**Volume per atom across crystals of space group P4/mmm and choice of a crystal with the wanted value**

Here the question is which of 9 crystals of space group P4/mmm reaches a volume per atom of 11.0 Å³ within 0.3 Å³, answered by calculating one candidate at a time with PET-OMat-S in UPET. For each candidate, the known mean atomic mass is given in the following table.

| candidate | mean atomic mass (u) |
|---|---|
| Zr2TiTaN4 | 58 |
| Ge2Sn2Te3Se | 106 |
| Al6CoAg4Pt | 71 |
| NbAlRu6 | 91 |
| TiIn | 81 |
| Fe6GeSnC2 | 55 |
| CoIrSi4 | 61 |
| AlCo2Ir | 84 |
| Al4CoPtRu2 | 71 |

Since, for crystals of space group P4/mmm, a higher mean atomic mass has mostly been found together with a larger volume per atom, this trend served as a guide for the choice. First in line is TiIn, yielding 19.2 Å³. As the value is above the target, Fe6GeSnC2 is chosen next for its lower mean atomic mass of 55 u, and it gives 10.8 Å³. The search thus ends with this crystal, which meets the target within the tolerance.